The task is to find the share of S replaced by Se at which PbS (rock salt) has a Debye temperature of 190 K, to within 1 K. Calculations with PET-OMAD-S, performed in UPET, provide the answer. Calculations can be carried out only at the following settings: 0, 25, 50, 75 and 100 %.

At 0 %, the calculation yields 204 K. An initial value above the target, obtained at the limit of the range, left settings on only one side to try. Next was 25 %: 197 K. A linear estimate from the last two runs places the target near 50 %. We therefore run at 50 %, the closest setting available, and obtain 190 K. The result falls within the tolerance, and the search stops after three runs.